Which of these 12 crystals that contain rubidium has an effective electron mass of 0.477 mₑ? We accept anything within 0.010 mₑ and check candidates one by one with PBE+D3(BJ) calculations in CP2K 2026.2.

Earlier calculations give us the band gap of every candidate, as listed here:

| candidate | structure | band gap (eV) |
|---|---|---|
| RbIF2 | R-3m | 2.404 |
| RbAgBr2 | P-3m1 | 2.073 |
| RbMgF3 | cubic perovskite | 7.121 |
| RbKSn2O3 | R-3m | 1.008 |
| CsRbCl2 | P4/mmm | 4.899 |
| Cs5RbBr6 | P-3m1 | 4.428 |
| RbAgI2 | P-3m1 | 2.102 |
| RbBiO2 | R-3m | 0.725 |
| RbLaS2 | R-3m | 2.439 |
| Rb4SrSe2F2 | P4/mmm | 1.020 |
| RbAgCl2 | P-3m1 | 2.439 |
| Rb2ClF | P4/mmm | 4.672 |

For crystals that contain rubidium, earlier results suggest that a larger band gap mostly goes with a larger effective electron mass. That tells us which candidate to try. We start with RbAgCl2, and its effective electron mass comes out as 0.363 mₑ. This is below the target. The next crystal is Cs5RbBr6, whose band gap of 4.428 eV is larger. It gives 0.390 mₑ. As the result falls short of the target, CsRbCl2, with a larger band gap of 4.899 eV, is calculated next and gives 0.383 mₑ. CsRbCl2 doesn't follow the rule of thumb, since its result lies further from the target. So there is more to it than the band gap. With the value below the target, RbMgF3 is tried next for its larger band gap of 7.121 eV. The result is 0.474 mₑ. That settles it: this is the crystal we were looking for, found after four runs.